### Matching the band gap of SnSeS (single layer) to a target through the biaxial strain in its plane

Using FLEUR MaX-R8.1 and PBEsol, we sought the biaxial strain in its plane at which the band gap of SnSeS (single layer) comes to 0.93 eV, with a tolerance of 0.02 eV. We can run at 0, +1.2, +2.4 and +4.8 % and at no other setting.

The first run, at 0 %, gives 0.90 eV.

With the first run at an extreme setting and its value too low, the search can only continue to one side. +1.2 % gives 0.98 eV. The search ends without a match. The target, 0.93 eV, lies between the results for the neighbouring settings 0 % and +1.2 %, yet both miss it by more than the tolerance. 0 % comes closest, at 0.90 eV. Linear interpolation puts the target near +0.5 %.